## Screening of oxygen vacancies for a target defect formation energy

The question addressed is which of 10 oxygen vacancies has a defect formation energy of 5.1 eV, within 0.1 eV. The defect formation energy is calculated one candidate at a time with PBE in Quantum ESPRESSO 7.5.

Below, the candidates are listed together with their maximum shift of a host atom, known from earlier calculations.

```
candidate	crystal structure	defect	max. shift of a host atom (Å)
ZrHfO4	P-4m2	O vacancy (next to 2 Zr), cell of 23 atoms	0.090
BaZrO3	cubic perovskite	O vacancy, cell of 34 atoms	0.071
Zr2SiGeO8	I-4	O vacancy (next to 1 Ge), cell of 23 atoms	0.365
ZrNbO4	P-4m2	O vacancy (next to 2 Nb), cell of 23 atoms	0.453
Zr3O	R-3c	O vacancy, cell of 31 atoms	0.048
ScAlBi2O6	R3	O vacancy (next to 1 Al), cell of 29 atoms	0.394
TiO2	Pnma	O vacancy (3-fold site), cell of 23 atoms	0.335
Ga4GeO8	C2/m	O vacancy (next to 1 Ga and 2 Ge), cell of 25 atoms	0.369
Ba2ZrHfO6	P4/mmm	O vacancy (next to 1 Hf and 1 Zr), cell of 29 atoms	0.080
WMoO6	P4cc	O vacancy (next to 1 W), cell of 31 atoms	0.651
```

In choosing candidates, use is made of earlier results for oxygen vacancies, in which a lower defect formation energy was mostly found where the maximum shift of a host atom was larger.

A first calculation was made for the O vacancy in BaZrO3, giving 6.5 eV. Since the result was too high, the O vacancy in TiO2 was chosen next for its larger maximum shift of a host atom of 0.335 Å. A value of 5.1 eV was obtained. Since this crystal meets the target, it is taken as the result of the search, which required two runs.